I search 17 crystals of three elements for a formation energy of -0.638 eV/atom, within 0.100 eV/atom. Each candidate gets its own MACE-MPA-0 calculation in MACE.

Earlier calculations give the mean nearest-neighbour distance for each candidate, listed below.

| candidate | mean nearest-neighbour distance (Å) |
|---|---|
| MnFePd (I4mm) | 2.616 |
| InPd2Sn (P4/mmm) | 2.838 |
| NbBO4 (I4_1/amd) | 1.580 |
| MoSiGe (Fdd2) | 2.593 |
| GaBiO3 (R3c) | 2.030 |
| TiVSi2 (P4/mmm) | 2.465 |
| ZrSiC2 (Pmm2) | 1.820 |
| Mg3Zn5O8 (Pm) | 1.969 |
| MgZn2O3 (Cc) | 1.991 |
| Ta3NbC4 (P4/mmm) | 2.225 |
| ZrTi3O8 (C2/m) | 1.978 |
| Cu4SnAs (P4mm) | 2.577 |
| PdSiGe (P4/nmm) | 2.566 |
| LuNbO4 (Cmmm) | 2.040 |
| GaIn3N4 (Cm) | 2.074 |
| Co5NiPd (Cm) | 2.477 |
| Al2InP3 (Cmc2_1) | 2.417 |

Among crystals of three elements, a larger mean nearest-neighbour distance mostly goes with a higher formation energy, according to earlier results. That guides which candidate I try.

First comes GaBiO3. Its formation energy is -1.660 eV/atom.

Since the result lies below the target, I pick Ta3NbC4, whose mean nearest-neighbour distance is larger at 2.225 Å. It gives -0.616 eV/atom.

This meets the target -0.638 eV/atom within the tolerance, and the search ends with this crystal.